The question was which of 13 crystals that contain yttrium had a linear thermal expansion coefficient at 300 K of 16.03 ×10⁻⁶/K, within 0.30 ×10⁻⁶/K. The linear thermal expansion coefficient at 300 K was calculated for one candidate at a time with PBEsol in Quantum ESPRESSO.

Before the search, the bulk modulus of every candidate was available from earlier work, and these values were tabulated as follows.

\begin{tabular}{lrr}
\hline
candidate & structure & bulk modulus (GPa) \\
\hline
YPbS2 & P4/mmm & 75 \\
YPd3 & Cu3Au type & 147 \\
YAl & CsCl type & 67 \\
YC2 & I4/mmm & 124 \\
KYSe2 & R-3m & 39 \\
YScAlN3 & P3m1 & 203 \\
CsYTe2 & R-3m & 30 \\
YIn3 & Cu3Au type & 63 \\
YAl2Si2 & P-3m1 & 83 \\
YRh2 & cubic Laves & 174 \\
Y3MgTl2 & P-3m1 & 60 \\
YTi3N4 & Pm-3m & 250 \\
LiYTe2 & R-3m & 36 \\
\hline
\end{tabular}

Among crystals that contain yttrium, earlier results had shown that a higher bulk modulus was mostly accompanied by a smaller linear thermal expansion coefficient at 300 K. I used this to choose the next candidate.

The calculation for YScAlN3, the first candidate, gave 8.98 ×10⁻⁶/K. To bring the value up, the search moved to a lower bulk modulus: YAl2Si2, with 83 GPa, gave 9.81 ×10⁻⁶/K. The result was too low. A candidate with a lower bulk modulus was therefore chosen, CsYTe2 at 30 GPa, and it gave 16.18 ×10⁻⁶/K. This was the crystal that had been sought, and the search ended there.